We sought the biaxial strain in the (0001) plane at which the volume per atom of RbLaS2 (R-3m) reached 30.4 Å³ to within 0.1 Å³, using WC calculations in SIESTA. Only the settings -2, -1, 0, +1 and +2 % were accessible to the calculations.

Starting at -1 %, we obtained 29.6 Å³.
The value was too low. Since stretching a crystal usually gives it more volume, the next run used +1 %, which gave 30.4 Å³.
It was within the tolerance, so the search stopped there.